At which pressure does the band gap of MgSiO3 (Cm) come to 1.93 eV, within 0.02 eV? Calculations with PBEsol in VASP 6.6.1 answer the question. A run is possible at 0, 2.5, 5 and 10 GPa, and at no setting in between or beyond.

The search begins at 2.5 GPa, which gives 1.76 eV.

Too low, but one run leaves the direction unknown. We therefore run at 10 GPa, which yields 1.92 eV. This value falls within the tolerance of the target, so the search ends here after two runs.